Using GPAW 26.7.0 at the PBEsol level, we search for the biaxial strain in the (010) plane at which the volume per atom of ZrTiSi4 (F222) equals 15.08 Å³ within 0.04 Å³. In the present work, only the settings -1.6, -0.8, 0, +0.8 and +1.6 % were accessible to calculation.

At +0.8 %, the first result is 15.31 Å³. The value obtained so far is too high. Since stretching a crystal usually gives it more volume, the next run used -0.8 %, which gave 14.89 Å³. From a linear estimate through the last two points, the target is expected near -0.08 %. We therefore run at 0 %, the closest available setting, and obtain 15.09 Å³. With this result inside the tolerance, the search is complete after three runs in total.